**Determination of the strain along [110] under uniaxial stress at which CsCdF3 (cubic perovskite) attains a prescribed transverse strain**

The task is to find the strain along [110] under uniaxial stress at which the transverse strain of CsCdF3 (cubic perovskite) reaches -0.32 %, within 0.06 %. This is answered by calculations with PBE in Quantum ESPRESSO 7.5. Calculations can be carried out only at the following settings: -2, -1, +1 and +2 %.

The search begins at -2 %, where the result is 0.64 %. The current value is too high. It is known that a crystal that is stretched in one direction usually shrinks across it, so the search continues with -1 %, which yields 0.32 %. The straight line through the two most recent results meets the target at roughly +1.0 %. At +1 %, the nearest setting available, the result is -0.31 %. This result is acceptable within the tolerance, which ends the search.

The table below summarises every run described so far, arranged in the order of execution.

```
strain (%)	transverse strain (%)
-2	0.64
-1	0.32
1	-0.31
```